There are 16 crystals of space group C2 to choose from. The aim is an effective electron mass of 1.1 mₑ, within 0.1 mₑ. Candidates are calculated one after the other with LAK in VASP 6.6.1. The structures used here were not relaxed with the same method. Their relaxation had been done with PBE.

The band gap of every candidate is known from earlier calculations. It is shown below.

| candidate | band gap (eV) |
|---|---|
| Si3Ge3N8 | 3.699 |
| TeSe5 | 1.020 |
| SiGe3S8 | 2.199 |
| LaB3O6 | 5.352 |
| MgHfSi2O7 | 5.529 |
| Li2TaNbO6 | 4.330 |
| SiSn3O8 | 2.782 |
| Y2TaNbO8 | 4.191 |
| MgSi2SnO7 | 4.137 |
| SiGeSn2O8 | 3.211 |
| TiSiO4 | 4.158 |
| SnSiO4 | 3.061 |
| TiGe2O6 | 4.618 |
| Si3Pb2C5 | 2.188 |
| InB3O6 | 3.932 |
| SiGe2SnO8 | 3.486 |

Earlier results for crystals of space group C2 show a pattern. Those with a larger band gap mostly have a larger effective electron mass. This guides our choice among them. MgSi2SnO7 is the first candidate. It gives an effective electron mass of 0.5 mₑ. This result is too low. A crystal with a larger band gap is tried next. That is TiGe2O6, with a band gap of 4.618 eV. It gives 1.1 mₑ. This is within the tolerance of the target. This crystal is the one we were looking for.